This section asks which of 10 crystals of space group Pnnm reaches a minimum direct gap of 2.4 eV, to within 0.3 eV. Candidates are calculated one by one with HSE06@PBE in GPAW. The geometries used here come from an earlier relaxation with PBEsol.

For all candidates, the mean atomic mass is known in advance. It is listed in the following table.

| candidate | mean atomic mass (u) |
|---|---|
| InS | 73.4 |
| SrCl2 | 52.8 |
| RuAs2 | 83.6 |
| RuTe2 | 118.8 |
| CaCl2 | 37.0 |
| AlHO2 | 15.0 |
| CaF2 | 26.0 |
| SiC | 20.0 |
| Mg3B2O6 | 17.3 |
| ZnCl2 | 45.4 |

Within crystals of space group Pnnm, earlier results show a trend. Those whose mean atomic mass is higher mostly have a minimum direct gap that is smaller. This trend guides which candidate is taken next. The first candidate, Mg3B2O6, gives 7.6 eV. Since the result is too high, InS is chosen next for its higher mean atomic mass of 73.4 u. It yields 2.3 eV. The target was 2.4 eV, and this result lies within the tolerance. This crystal is therefore the one that was sought.